### Tuning the lattice parameter a of AlInCu2O4 (P2/m) by pressure

Calculations (LDA, CP2K) are used to find at which pressure the lattice parameter a of AlInCu2O4 (P2/m) equals 5.3321 Å, to within 0.0030 Å. Runs are possible only at the following settings: 0, 1.5, 3 and 4.5 GPa.

Run 1, at 0 GPa: 5.3684 Å. Result so far: too high. It is known that pressure usually shortens the lattice parameters. Accordingly, 1.5 GPa was run next and gave 5.3489 Å.

The linear estimate is about 2.8 GPa. Nearest setting: 3 GPa. Result: 5.3302 Å. The value is within the tolerance, and the search was stopped here, after three runs.